## Adjusting share of Al replaced by Ga to reach a set lattice parameter a in AlIn3As4 (R3m)

At which share of Al replaced by Ga would the lattice parameter a of AlIn3As4 (R3m) come to 7.446 Å, within 0.001 Å? This was determined by PBE calculations in VASP 6.6.1. The workflow allowed runs at 0, 33.3, 66.7 and 100 % and at no other settings.

The first run, at 0 %, gave 7.436 Å. A value that was too low came from the first run, which had used the setting at the end of the range. The search therefore continued with 33.3 % on the only side left, and this run gave 7.442 Å. A straight line through the last two runs reached the target at about 55 %. The nearest setting available was 66.7 %, which gave 7.447 Å. This met the tolerance, and no further runs were needed. In total, three runs were made.